We search 10 crystals that contain tellurium for a density of 6.6 g/cm³, within 0.1 g/cm³, calculating one candidate at a time with PBE+D3(BJ) in VASP. The table below gives the known mean atomic mass of every candidate.

| candidate | structure | mean atomic mass (u) |
|---|---|---|
| InBi2SbTe4Se2 | Cm | 132 |
| Bi3SbTe5Se | Cm | 147 |
| Bi4SbAs3Te6Se6 | Pm | 121 |
| ScNbTe4 | P-6m2 | 108 |
| TaNb3TeS7 | Cm | 68 |
| Bi2Sb2Te3S3 | R3m | 114 |
| Mo4Te2Se5S | Pm | 89 |
| InPTe2S2 | C2 | 78 |
| Ti2TeSe2S | P-3m1 | 69 |
| In2Te3 | Imm2 | 122 |

Within crystals that contain tellurium, earlier results link a higher mean atomic mass to a higher density in most cases. This points the search to the next candidate.

The first candidate is InPTe2S2, with a density of 4.4 g/cm³.

Too low. The next candidate should have a higher mean atomic mass, so we take InBi2SbTe4Se2 (132 u). Its result is 7.2 g/cm³.

The last two results, joined by a straight line, reach the target at a mean atomic mass of about 120 u. Next comes Bi4SbAs3Te6Se6, the closest left at 121 u, which gives 7.2 g/cm³.

The result is above the target. We turn to ScNbTe4, whose mean atomic mass is lower at 108 u, and obtain 6.7 g/cm³.

With a value this close to the target of 6.6 g/cm³, this crystal is the answer, found after four runs.